For Au (fcc), which share of Au replaced by Ag gives a Poisson's ratio of 0.37 within 0.01? Calculations with PET-OMAD-S in UPET decide. The admissible settings are 0, 25, 50, 75 and 100 %, and no others.

At 25 %, the first run gives 0.41. The value is too high. One run does not give the direction, so a second run follows at 75 %: 0.35.

The last two runs, joined by a straight line, put the target near 58 %. Run at 50 %, the closest available: 0.37. This is within the tolerance, and the search ends.

The following table gives every run above, in chronological order.

| share replaced (%) | Poisson's ratio |
|---|---|
| 25 | 0.41 |
| 75 | 0.35 |
| 50 | 0.37 |